Our target is a maximum atomic spin moment of 0.827 μB, with a tolerance of 0.090 μB. The candidates are 8 crystals that contain nickel. We compute their maximum atomic spin moments one by one with rMS-RPBEl in VASP 6.6.1. All crystal structures had been optimized with PBEsol before the calculations.

For each candidate, the density of states near the Fermi level is known from earlier work. We list them here.

| candidate | structure | DOS within 0.2 eV of the Fermi level (states/eV per atom) |
|---|---|---|
| SrVNiAs2 | I-4m2 | 0.421 |
| SrMnNiAs2 | I-4m2 | 0.465 |
| MnAlNiIr | Pmmm | 0.358 |
| FeCoNiPt | Pmmm | 0.433 |
| MnAlNiAu | Pmmm | 0.602 |
| Ni2Pd | CdI2 type | 1.203 |
| MnAlNiRh | Pmmm | 0.330 |
| Co2NiRh | Pmm2 | 0.737 |

We can use a trend found in earlier results for crystals that contain nickel. In these crystals, the maximum atomic spin moment is mostly smaller where the density of states near the Fermi level is higher. That guides our choice.

1. First we take MnAlNiRh. Its maximum atomic spin moment is 3.681 μB.
2. Too high. Next comes Ni2Pd, with a higher density of states near the Fermi level of 1.203 states/eV per atom. It yields 0.830 μB.

The tolerance is met. We have found the crystal after two runs.